Choosing the strain along [100] under uniaxial stress for a set volume per atom in HfSnO4 (Cmmm)

The task is to find the strain along [100] under uniaxial stress at which HfSnO4 (Cmmm) has a volume per atom of 12.099 Å³, within 0.020 Å³. The calculations use PET-OMAD-S in UPET 0.3.1. Runs are possible only at -2.4, -1.2, 0, +1.2 and +2.4 %.

The search begins at 0 %, which gives 12.298 Å³. So far the value is too high. It is known that stretching a crystal usually gives it more volume. This points to -2.4 % as the next setting. The result is 12.101 Å³. This is within the tolerance. The search ends.